LiBO2 (I-42d): setting the volume per atom by means of the biaxial strain in the (001) plane

The question is at which biaxial strain in the (001) plane the volume per atom of LiBO2 (I-42d) reaches 7.432 Å³, within 0.007 Å³. Calculations with PW91 in VASP provide the answer. Only the settings -0.75, 0, +0.75 and +1.5 % can be examined, as the runs are restricted to these values.

The first calculation, at 0 %, gives 7.328 Å³. It is known that stretching a crystal usually gives it more volume. As the result so far was too low, the search continued with +0.75 %, yielding 7.377 Å³.

A straight line through the last two results reaches the target at about +1.59 %. The nearest available setting is +1.5 %, which gives 7.427 Å³. This lies within the tolerance, and the search ended there.